The task is to find a crystal with an effective electron mass of 0.25 mₑ, within 0.02 mₑ, among 13 crystals that contain magnesium. Calculations run one by one with PBEsol in VASP 6.6.1.

Known band gaps from earlier calculations, listed by candidate:

| candidate | structure | band gap (eV) |
|---|---|---|
| KMgNiIO6 | P312 | 1.2 |
| Mg2Zn3O5 | I-4m2 | 1.3 |
| Mg5CdO6 | C2/m | 2.9 |
| MgS | rock salt | 2.7 |
| MgSnAsP | I2_12_12_1 | 0.9 |
| Mg2Zn3CdO6 | Pmmm | 0.9 |
| Mg3Cd3Te5Se | P3m1 | 0.7 |
| MgCd3HgS5 | R3m | 0.7 |
| Mg2Cd2SiSnO8 | Imm2 | 1.3 |
| Mg5PbSe4S2 | Cm | 1.5 |
| Mg2SeS | P4/mmm | 2.1 |
| Mg3Zn2CdO6 | P31m | 1.3 |
| Mg2SiO4 | Imma | 4.6 |

For crystals that contain magnesium, earlier results link band gap and effective electron mass. A larger band gap mostly means a larger effective electron mass. The next candidate is chosen on that basis.

First: Mg3Cd3Te5Se. Result: 0.12 mₑ. Too low. So the next pick has a larger band gap. Mg2Zn3O5, with 1.3 eV, gives 0.23 mₑ. This crystal fits. The search is complete after two runs.